At which pressure does the band gap of CaSe (rock salt) reach 1.83 eV, to within 0.01 eV? Calculations with PBEsol in Quantum ESPRESSO 7.5 answer the question. The available runs cover 0, 1.5, 3 and 6 GPa and nothing in between.

The search opens at 6 GPa, where the result is 1.59 eV. With the first run at an extreme setting already falling short, the search can move in one direction only. It continues with 3 GPa and obtains 1.73 eV.

Treating the change between the last two runs as linear, we expect the target near 0.9 GPa. The run at 1.5 GPa, the nearest available, gives 1.80 eV. The value moved toward the target without reaching it. Going further on, to 0 GPa, gives 1.87 eV. The search ends without a match. The target, 1.83 eV, falls between the results for 0 GPa and 1.5 GPa, two adjacent settings, yet both miss it by more than the tolerance. The nearest result is 1.80 eV, from 1.5 GPa. Drawing a straight line between the two results puts the target at roughly 0.9 GPa.